Identifying a crystal of suitable mean nearest-neighbour distance among crystals that contain magnesium

To find a mean nearest-neighbour distance of 1.6183 Å within 0.0400 Å among 16 crystals that contain magnesium, the candidates are calculated one by one with PET-OMAD-S in UPET. For all candidates, the mean atomic mass is already available, as listed below.

| candidate | structure | mean atomic mass (u) |
|---|---|---|
| CaMgC4 | Cm | 19 |
| Ca2MgPd2 | Immm | 63 |
| MgTiAl2N4 | P-6m2 | 23 |
| MgSiGeSnN4 | Pm | 37 |
| Mg4Te2SeS | Pmm2 | 58 |
| Mg5ZnSeS5 | P2 | 36 |
| MgZn4Te5 | R3m | 92 |
| MgZn5O6 | P31m | 37 |
| MgHg4S5 | R3m | 99 |
| CaMgO2 | Pmmn | 24 |
| Mg2HfB6 | R-3m | 32 |
| Li4Mg4BiAs3 | P-43m | 47 |
| Mg3ZnHg2S6 | P3m1 | 61 |
| Mg6HgTe7 | R3m | 89 |
| MgZn7O8 | R3m | 38 |
| Mg4Te2SeS | Cm | 58 |

The choice of candidates is guided by earlier results for crystals that contain magnesium, in which a higher mean atomic mass mostly coincides with a larger mean nearest-neighbour distance. The calculation for Mg4Te2SeS (Cm), taken first, yields 2.5643 Å. To bring the value down, the next candidate is CaMgC4, with a lower mean atomic mass of 19 u. Its result is 1.6240 Å. With this result the search for a crystal matching 1.6183 Å is complete.